The task is to find the strain along [001] under uniaxial stress at which Sr2PtS2O2 (Imm2) has a uniaxial stress of -0.9 GPa, to within 0.2 GPa, using calculations with PBE in VASP. Keep in mind that runs are available only at -1, -0.5, +0.5 and +1 %, so the answer has to be one of these values.

We begin with a run at -1 %, which gives -1.6 GPa. Our current result is too low, and we know that more stretching needs more tensile stress. This tells us which side of the range to search, and the next run, with +0.5 %, gives 0.7 GPa. A linear estimate from the last two runs puts the target at roughly -0.54 %. The nearest setting available is -0.5 %, which gives -0.8 GPa. This meets the target of -0.9 GPa within the tolerance, and the search is complete.